### Screening crystals of space group Amm2 that contain bismuth for a target shear modulus

Using MACE-MPA-0 in MACE, we calculate the shear modulus of 10 crystals of space group Amm2 that contain bismuth one by one until one reaches 21 GPa within 2 GPa.

The table below lists the volume per atom of every candidate from earlier calculations.

```
candidate,volume per atom (Å³)
SnPbBiSbCl2O4,19.91
Ca8Bi3PO2,26.26
Ga3InBiAs3,27.54
GaIn3BiAs3,30.91
Ni5CuBi2,14.63
Cu6BiSbTe8,29.16
Ca8Bi3SbO2,27.14
SnPbBi2Cl2O4,19.97
K2TaBiO6,14.50
KHf2BiO6,14.52
```

Earlier results for crystals of space group Amm2 that contain bismuth show that those with a larger volume per atom mostly have a lower shear modulus. This guides the choice of candidates. We begin with SnPbBi2Cl2O4, which gives 16 GPa. Since the value lies below the target, we choose a smaller volume per atom and calculate Ni5CuBi2 (14.63 Å³), which gives 22 GPa. The search therefore ends with this crystal after two runs.